The task is to find the biaxial strain in the (001) plane at which Ga4InAs5 (Imm2) has a volume per atom of 24.8 Å³, to within 0.1 Å³. Calculations with PBE, performed in GPAW, provide the answer. Only the settings -1, 0, +1 and +2 % can be used in the calculations.

The run at 0 % serves as a starting point and gives 25.0 Å³.

The value obtained so far is too high. Since stretching a crystal usually gives it more volume, the next run uses -1 %, which gives 24.7 Å³.

The result falls within the tolerance, and the search stops after two runs.

An interpolation between the runs places the exact value of 24.8 Å³ at about -0.67 %.